**Finding a desired longitudinal speed of sound among crystals of the CsCl type**

We search 8 crystals of the CsCl type for a longitudinal speed of sound of 5.2 km/s. The tolerance is 0.2 km/s. Candidates are calculated one after the other with PBEsol in VASP.

Earlier calculations give the mean nearest-neighbour distance of each candidate:

```json
[
  {"candidate": "CsCl", "mean nearest-neighbour distance (Å)": 3.53},
  {"candidate": "VCr", "mean nearest-neighbour distance (Å)": 2.49},
  {"candidate": "MnSi", "mean nearest-neighbour distance (Å)": 2.40},
  {"candidate": "TlCl", "mean nearest-neighbour distance (Å)": 3.26},
  {"candidate": "CrMo", "mean nearest-neighbour distance (Å)": 2.58},
  {"candidate": "RbCl", "mean nearest-neighbour distance (Å)": 3.37},
  {"candidate": "KCl", "mean nearest-neighbour distance (Å)": 3.24},
  {"candidate": "GaCo", "mean nearest-neighbour distance (Å)": 2.46}
]
```

In earlier results for crystals of the CsCl type, a lower longitudinal speed of sound mostly comes with a larger mean nearest-neighbour distance. Candidates are chosen with this in mind.

A first calculation, for TlCl, gives 2.5 km/s. Since this is too low, a crystal with a smaller mean nearest-neighbour distance is taken next: CrMo, with a mean nearest-neighbour distance of 2.58 Å, which gives 6.9 km/s. Too high, so a crystal with a larger mean nearest-neighbour distance is tried: KCl, at 3.24 Å, which gives 4.0 km/s. We report a negative result. Based on the data and the selection rule, the sought crystal should have a mean nearest-neighbour distance from 2.58 Å to 3.24 Å. The remaining candidates all lie outside this interval. KCl came closest, with 4.0 km/s.